Determination of the pressure at which HfTiO4 (I-4m2) attains a prescribed mean nearest-neighbour distance

The pressure at which the mean nearest-neighbour distance of HfTiO4 (I-4m2) attains 1.942 Å, to within 0.003 Å, is to be determined. For this purpose, calculations are carried out with SevenNet-0 using SevenNet 0.13.0. The settings open to calculation are restricted to 0, 5, 10 and 20 GPa.

The starting point is 0 GPa, for which 1.998 Å is found. The value obtained so far is too high. Since pressure usually brings the atoms closer together, the next run is made at 10 GPa, which gives 1.966 Å. From a straight line through the two most recent results, the target is expected at about 17.5 GPa. At 20 GPa, the closest setting available, 1.941 Å is obtained. The deviation from the target of 1.942 Å is within the tolerance, so the search stops here, after three runs in all.